The aim is to find the biaxial strain in the (001) plane at which SnS (Pnma) attains a minimum direct gap of 1.691 eV, to within 0.007 eV. Calculations with LAK in VASP provide the answer. Before these calculations, the crystal structures had been relaxed with r2SCAN. We restrict the runs to -1.6, -0.8, 0, +0.8 and +1.6 %, and no intermediate settings are computed.

The first run, at 0 %, gives 1.712 eV. This is too high, and a single run does not show which way to go, so a second run follows at -1.6 %. It gives 1.635 eV. The linear estimate from the last two runs points to about -0.44 %. We run the nearest available setting, -0.8 %, and obtain 1.675 eV. No available setting meets the target. The target of 1.691 eV lies between the results for -0.8 % and 0 %, which are neighbours, and -0.8 % comes closest with 1.675 eV. Linear interpolation between them places the target near -0.45 %.